### A search of crystals that contain carbon for a given Young's modulus

Among 9 crystals that contain carbon, one with a Young's modulus of 445.07 GPa, within 20.00 GPa, is sought. Calculations use MACE-MPA-0 in MACE, one candidate per run. The table lists the formation energy of every candidate, taken from earlier calculations.

```
candidate   structure  formation energy (eV/atom)
ZrWC2            P3m1                      −0.008
ZrSi5Ge2C4         R3                       0.103
ZrHf5C6          C2/m                      −1.002
MgGeSeC           R3m                       0.265
Si4SnC5         I-4m2                      −0.036
Hf2Ta3NbC6         Pm                      −0.795
Ti5CN4           C2/m                      −1.630
CrFeB7C            Pm                      −0.122
ZrTi2MoC4        C2/m                      −0.650
```

Earlier results for crystals that contain carbon mostly pair a higher formation energy with a lower Young's modulus. The next candidate is chosen on that basis. The search starts with Hf2Ta3NbC6: Young's modulus is 541.79 GPa. To bring the value down, CrFeB7C (formation energy −0.122 eV/atom, so higher) is tried: 416.72 GPa. The result is below target. Next is ZrTi2MoC4, with a lower formation energy of −0.650 eV/atom, giving 442.90 GPa. The result lies within the tolerance, so the search stops at this crystal.